**Tuning the maximum zone-centre phonon frequency without LO shift of NbMo (Cmmm) by biaxial strain in the (100) plane**

At what biaxial strain in the (100) plane does the maximum zone-centre phonon frequency without LO shift of NbMo (Cmmm) reach 239.7 cm⁻¹, within 2.0 cm⁻¹? Calculations with PBEsol in VASP were used to find out. Calculations are available only at the following settings: -1.5, 0, +1.5 and +3 %.

The search begins at -1.5 %, which gives 266.9 cm⁻¹. The first run sat at one end of the available settings and its value came out too high. That leaves only the settings on one side, so the next run uses 0 %, which gives 252.8 cm⁻¹.

A straight line through the last two runs reaches the target at about +1.4 %. The nearest available setting is +1.5 %, which gives 238.9 cm⁻¹. That meets the target within the tolerance, which ends the search after three runs.